## Search among films with (0001) faces for a given surface energy

Using PET-OMat-S+D3(BJ) in UPET 0.3.1, the surface energy is calculated for candidates from 8 films with (0001) faces in turn until one lies within 0.090 J/m² of 0.858 J/m². The table lists the mean nearest-neighbour distance of each candidate, taken from earlier calculations.

```
candidate       crystal structure    film  mean nearest-neighbour distance (Å)
Si3N4(0001)                P6_3/m   4.4 Å                                1.673
B6As(0001)                   R-3m   7.9 Å                                1.745
Gd2O3(0001)                 P-3m1  11.7 Å                                2.315
Lu2O3(0001)                 P-3m1  11.5 Å                                2.211
Rh2O3(0001)                  R-3c   4.7 Å                                1.934
Al2O3(0001)                  R-3c  10.9 Å                                1.811
CaMg2Bi2(0001)              P-3m1  15.2 Å                                2.943
Ge3N4(0001)                P6_3/m   6.2 Å                                1.792
```

The candidates are films with (0001) faces. For such films with (0001) faces, earlier results link a larger mean nearest-neighbour distance with a lower surface energy in most cases. The choice relies on this link.

Starting with Rh2O3(0001), the result is 1.361 J/m². The result is too high, so the next candidate has a larger mean nearest-neighbour distance: Lu2O3(0001), at 2.211 Å. It gives 1.087 J/m². Joining the two most recent results by a straight line indicates a mean nearest-neighbour distance of about 2.443 Å. Among those left, Gd2O3(0001) (2.315 Å) lies nearest and gives 1.064 J/m². Above target. Next is CaMg2Bi2(0001), chosen for its larger mean nearest-neighbour distance (2.943 Å), with the result 0.703 J/m². No remaining candidate has a mean nearest-neighbour distance between 2.315 Å and 2.943 Å, which is where the results and the search rule place the wanted crystal. The search therefore ends without a match after four runs. Of the crystals computed, CaMg2Bi2(0001) came closest, with 0.703 J/m².